At which biaxial strain in the (010) plane does the volume per atom of TiVP2 (Imm2) reach 14.539 Å³, within 0.020 Å³? Calculations with PBE in VASP are used to answer this question. Within this study, a crystal can be computed at 0, +0.8, +1.6 and +2.4 % only.

A first calculation at +1.6 % yields 14.656 Å³. It is well established that stretching a crystal usually gives it more volume. As the current result was too high, the setting 0 % was the sensible next choice, and it returned 14.409 Å³.

The two latest results, joined by a straight line, suggest about +0.84 %. At +0.8 %, the closest available value, the calculation gives 14.532 Å³. That is close enough to the target of 14.539 Å³, so the search stops after three runs.